# Screening crystals that contain tin by mean nearest-neighbour distance

The task is to find which of 12 crystals that contain tin has a mean nearest-neighbour distance of 2.70 Å, within 0.03 Å. The mean nearest-neighbour distance is calculated for one candidate at a time, with PBE in VASP.

Known values of the mean atomic mass for the candidates are these.

<table>
<tr><th>candidate</th><th>structure</th><th>mean atomic mass (u)</th></tr>
<tr><td>In2Cu3PdSn2</td><td>Pm</td><td>96</td></tr>
<tr><td>HfTi2SnO8</td><td>Imm2</td><td>43</td></tr>
<tr><td>InCuGeSnO6</td><td>R3</td><td>47</td></tr>
<tr><td>ZnNiSn2</td><td>P-3m1</td><td>90</td></tr>
<tr><td>ScMn3Fe3Sn6</td><td>P6mm</td><td>84</td></tr>
<tr><td>MgSn2O3</td><td>P2_1/m</td><td>52</td></tr>
<tr><td>Ba3HfSn2O9</td><td>Cmmm</td><td>65</td></tr>
<tr><td>Ti2V2Si3Sn</td><td>Pm</td><td>50</td></tr>
<tr><td>Mn3Au3Sn2</td><td>Amm2</td><td>124</td></tr>
<tr><td>Zr5SnN8</td><td>R-3m</td><td>49</td></tr>
<tr><td>Zr2SnPbO6</td><td>P4/mmm</td><td>60</td></tr>
<tr><td>InCuAu2Sn</td><td>P3m1</td><td>138</td></tr>
</table>

Earlier results cover crystals that contain tin. In them, a larger mean nearest-neighbour distance usually accompanies a higher mean atomic mass. That trend guides which candidate comes next.

The opening candidate is Ti2V2Si3Sn, with a result of 2.50 Å. The value falls short. A higher mean atomic mass should help. Ba3HfSn2O9 has 65 u and gives 2.26 Å. For Ba3HfSn2O9, the value went the wrong way. The rule of thumb failed here. The mean atomic mass alone does not decide. The search continues. Since the result falls short of the target, we moved to a higher mean atomic mass and calculated In2Cu3PdSn2 (96 u), obtaining 2.71 Å. This is the crystal sought. The search is complete.